I want to find the share of Ti replaced by V at which TiC (rock salt) has a density of 5.479 g/cm³, within 0.040 g/cm³. For this I use GFN1-xTB in tblite. Runs are possible at 0, 33.3, 66.7 and 100 %, and at no other settings.

Starting at 0 %, I find 5.075 g/cm³.

Since the first run sat at the edge of the range and fell short, I can only move in one direction. I take 66.7 % and obtain 5.795 g/cm³.

If the value changed linearly, the target would be reached at about 37 %. The closest available setting is 33.3 %. It gives 5.489 g/cm³.

That meets the target 5.479 g/cm³ within the tolerance, and I stop.